For 14 crystals of space group P6_3/mmc, the question is which one has a mean nearest-neighbour distance of 1.79 Å within 0.02 Å. Runs use r2SCAN with the unnamed plane-wave code, one crystal at a time.

Each candidate with its known mean atomic mass:

```
candidate  mean atomic mass (u)
ScInS2                    55.97
Ba3BiN                   127.00
TaInS2                    89.97
Ti3Ag                     62.87
Ti3Sb                     66.34
BaPdS3                    67.99
Ga2Re                    108.55
CsVI3                    112.91
ScTlS2                    78.36
Ag                       107.87
K2CO3                     23.03
MgSc2N                    32.06
NaLiTe2                   71.28
Ti2InGe                   70.80
```

In earlier results for crystals of space group P6_3/mmc, those whose mean atomic mass is higher mostly have a larger mean nearest-neighbour distance. The selection follows this rule, restricted to crystals of space group P6_3/mmc.

The search begins with ScInS2, whose mean nearest-neighbour distance comes out at 2.73 Å.

This is too high, so a crystal with a lower mean atomic mass is next: K2CO3, with 23.03 u. It gives 1.78 Å.

This crystal is the one that was looked for. No further candidates are checked.